## Data on KCl (rock salt): share of Cl replaced by H and the resulting longitudinal speed of sound

The longitudinal speed of sound of KCl (rock salt) is to be brought to 4.12 km/s, within 0.02 km/s, by adjusting the share of Cl replaced by H. Each setting is calculated with PBEsol using Quantum ESPRESSO. Calculations are available only at the following settings: 0, 25, 50, 75 and 100 %.

Starting at 0 %, the result is 3.99 km/s. The search proceeds to 25 % and obtains 4.12 km/s. This follows from the first run, made at the edge of the range, having returned too low a value, which left only one side to explore. This is within the tolerance, and the search ends after two runs.